Band gap of CaS (rock salt) as a function of pressure

Target: band gap of CaS (rock salt) at 4.145 eV ± 0.004 eV. Variable: pressure. Method G0W0@LDA, program ABINIT. Crystal structures were relaxed with r2SCAN before these calculations. Runs are available only at 0, 0.5, 1, 1.5 and 2 GPa.

Run 1, at 0 GPa: 4.213 eV. Result of the first run is above the target. That run already sat at the limit of the range, so the search can only move one way. 0.5 GPa gives 4.191 eV. A line through the last two results gives about 1.55 GPa. Nearest setting is 1.5 GPa, result 4.147 eV. This is within the tolerance around the target of 4.145 eV, so the search ends here after three runs.